Finding the share of Tc replaced by Co that gives Tc (hcp) a chosen lattice parameter b

Let us ask at what share of Tc replaced by Co the lattice parameter b of Tc (hcp) equals 4.6449 Å, allowing a tolerance of 0.0300 Å. The answer comes from calculations with MACE-MPA-0, made in MACE 0.3.16. Calculations are available only at the following settings: 0, 25, 50, 75 and 100 %.

The first run, at 100 %, gives 4.3243 Å. A value that is too low at the very edge of the range leaves only one side to search. Of the settings on that side, 50 % comes next. It gives 4.5094 Å. A linear estimate from the last two runs places the target near 13 %. We take the nearest available setting, 25 %, and obtain 4.6533 Å. This lies within the tolerance of the target, so the search ends after three runs.